This search targets a substitution energy of 1.398 eV, within 0.040 eV, among 9 silicon-doped crystals. Each candidate is calculated separately with MACE-MPA-0 in MACE.

Below, each candidate is given with its change in volume per atom from prior calculations.

| candidate | crystal structure | defect | change in volume (%) |
|---|---|---|---|
| Al2Ga2SbAs3 | Amm2 | Si-doped, cell of 48 atoms | −0.4 |
| Ca3Hg3As2P | P3 | Si-doped, cell of 27 atoms | −1.3 |
| Sc3AlN4 | Pm-3m | Si-doped, cell of 32 atoms | 3.9 |
| YSb | rock salt | Si-doped, cell of 32 atoms | −1.0 |
| Al4SbAs2P | Pmm2 | Si-doped, cell of 32 atoms | 1.0 |
| Ga2In4As5P | P3m1 | Si-doped, cell of 36 atoms | −0.3 |
| PbF2 | fluorite | Si-doped, cell of 24 atoms | 8.1 |
| Al2In3Sb4As | Cm | Si-doped, cell of 30 atoms | −1.7 |
| GaPbBO4 | Pnma | Si-doped, cell of 28 atoms | −3.4 |

Guided by earlier results for silicon-doped crystals, in which the substitution energy is mostly higher where the change in volume per atom is larger, the search proceeds accordingly.

The first candidate is Si-doped Sc3AlN4, with a substitution energy of 7.180 eV. This is too high, so a crystal with a smaller change in volume per atom follows: Si-doped GaPbBO4, with −3.4 %. It gives −1.495 eV. Linear estimation gives a change in volume per atom of about −1.0 % for the target. Among the candidates left, Si-doped YSb lies nearest at −1.0 %, and its result is 1.371 eV. This is the crystal sought, and the search ends after three runs.